# Which of the crystals of two elements has the desired volume per atom

The target is a volume per atom of 16.74 Å³, with a tolerance of 0.80 Å³, and the candidates are 12 crystals of two elements. Their volume per atom is calculated one by one with PBE in the unnamed plane-wave code. The table below lists the candidates together with their mean atomic mass, which is already known.

```
candidate           mean atomic mass (u)
ZnC2 (P6/mmm)                       29.8
InPd (rock salt)                   110.6
SnTe3 (P-62m)                      125.4
GeSe (zinc blende)                  75.8
BiB (CsCl type)                    109.9
Sb2Se3 (R-3c)                       96.1
RbAg4 (P6/mmm)                     103.4
Mo3Si (Im-3m)                       79.0
Ca3Si (Cu3Au type)                  37.1
MgF3 (R-3m)                         20.3
SiC (Pm-3n)                         20.0
PbB (rock salt)                    109.0
```

Earlier results for crystals of two elements indicate that a higher mean atomic mass mostly goes together with a larger volume per atom. The choice of candidates was based on this. The search begins with BiB, for which the calculation gives 18.94 Å³. The value exceeds the target, and the search therefore moves to a lower mean atomic mass. For RbAg4, with a mean atomic mass of 103.4 u, the result is 35.46 Å³. With RbAg4, the result moved in the direction opposite to the one suggested by the mean atomic mass. The rule of thumb is thus only approximate, and the search proceeds. With the result too high, SiC is chosen next for its lower mean atomic mass of 20.0 u. It gives 12.81 Å³. By a linear estimate from the last two runs, the target lies at a mean atomic mass of about 34.5 u. The calculation for the nearest remaining candidate, Ca3Si with 37.1 u, gives 28.20 Å³. A linear estimate from the two most recent results places the target near a mean atomic mass of 24.4 u. Among the crystals left, MgF3, with 20.3 u, is closest and yields 10.64 Å³. The last two results define a straight line that reaches the target at a mean atomic mass of about 26.1 u. Of the candidates not yet calculated, ZnC2 (29.8 u) is closest, and its result is 16.17 Å³. This value meets the target within the tolerance, so this crystal is the one being looked for.